The search concerns 12 crystals of space group P4/mmm, of which one with a Young's modulus of 244.2 GPa (within 7.0 GPa) is wanted. Each Young's modulus is calculated separately with PET-OMat-S in UPET 0.3.1.

The table below lists the volume per atom of the candidates as known from earlier calculations.

| candidate | volume per atom (Å³) |
|---|---|
| Fe2Pd5Pt | 14.716 |
| Ba2NbAlSe6 | 26.954 |
| ZnSnSeS | 22.191 |
| Li3Sb | 18.336 |
| GaFe2Co3 | 11.675 |
| NiCu2Ag | 12.965 |
| Nb3AlCu2 | 15.725 |
| TiNbRu2 | 15.316 |
| Fe2CoNi5 | 10.994 |
| Mg4PbAs2P2 | 25.479 |
| InAuPd2 | 17.108 |
| Ba2TaFeO6 | 13.884 |

Among crystals of space group P4/mmm, a lower Young's modulus is mostly seen where the volume per atom is larger, according to earlier results. This guides the selection.

The search starts with ZnSnSeS, giving 72.3 GPa.

The result falls short of the target, and a candidate with a smaller volume per atom is therefore chosen, namely Fe2CoNi5 (10.994 Å³). It yields 242.5 GPa.

The target value of 244.2 GPa is reached with this crystal, after two runs in total.